We search for the strain along [010] under uniaxial stress that brings the transverse strain of Hf5W3Si6Ge2 (Pmm2) to −0.5 % ± 0.1 %. All runs use PBEsol in VASP 6.6.1. Only the settings -2.4, -1.2, +1.2 and +2.4 % can be used.

First run: −2.4 %, giving 1.3 %.

So far the value is too high. We know that a crystal that is stretched in one direction usually shrinks across it. The search therefore moves to +1.2 % and obtains −0.6 %.

This is within the tolerance, so the search ends.